Calculations with PBEsol in VASP 6.6.1 are used to track down the pressure at which the elastic constant C11 of Li2AuSn (F-43m) comes to 122.09 GPa, allowing a margin of 4.00 GPa. Runs are available at 0, 4, 8 and 16 GPa and at no other settings.

Starting at 0 GPa, the calculation returns 80.49 GPa.

Since the opening run was already at an extreme setting and fell short, the search could only move in one direction from there. It turned next to 8 GPa, which yields 120.07 GPa.

The result sits close enough to the target to count as a hit, and the search finishes after two runs.